## Tuning the lattice parameter b of MgZn2CdO4 (Pm) by share of O replaced by N

The question is which share of O replaced by N gives MgZn2CdO4 (Pm) a lattice parameter b of 3.258 Å, within 0.005 Å. Runs at several settings with r2SCAN in VASP answer it. For reference, the available settings are 0, 6.25, 12.5 and 25 %, and no others.

The search starts at 25 %, with a result of 3.219 Å. Since the first run already used the outermost setting and fell short, only one side of the range is left to try. With 6.25 %, the value comes out at 3.286 Å.

A straight line through the last two runs reaches the target at about 14.1 %. The nearest available setting is 12.5 %, which gives 3.260 Å. With this, the target of 3.258 Å is reached within the tolerance, and no further runs are needed.

All runs described so far appear in the following table, in the order they were carried out.

```
share replaced (%),b (Å)
25,3.219
6.25,3.286
12.5,3.260
```